Which of 10 crystals of space group C2 has a formation energy of −1.19 eV/atom, within 0.04 eV/atom? The formation energy is calculated with PET-OMat-S+D3(BJ) in UPET, one candidate at a time.

For each candidate, the mean nearest-neighbour distance is known from earlier calculations:

| candidate | mean nearest-neighbour distance (Å) |
|---|---|
| Hg6TeS5 | 2.5812 |
| YScN2 | 2.2809 |
| LiIn5Te8 | 2.7679 |
| Hf3Si3As8 | 2.4663 |
| Al3GaBi2Sb2 | 2.6900 |
| Hg5Te3Se2 | 2.7273 |
| Zn6TeS5 | 2.3534 |
| Al3GaRu2 | 2.5639 |
| Ga2In3P5 | 2.4171 |
| Cd6TeS5 | 2.5611 |

Among crystals of space group C2, a larger mean nearest-neighbour distance mostly goes with a higher formation energy, according to earlier results. The search uses this.

First comes Hg6TeS5, which gives −0.17 eV/atom. This is more than the target, which points toward a smaller mean nearest-neighbour distance. Zn6TeS5, with 2.3534 Å, gives −0.77 eV/atom. The last two results, joined by a straight line, suggest a mean nearest-neighbour distance of about 2.1939 Å. Among the rest, YScN2 (2.2809 Å) is nearest. It gives −1.98 eV/atom. Of all three runs, the one closest to the goal was that of Zn6TeS5, at −0.77 eV/atom. By the results so far and the guiding rule, the crystal sought should have a mean nearest-neighbour distance between 2.2809 Å and 2.3534 Å, yet no candidate still untried lies there, and the search ends.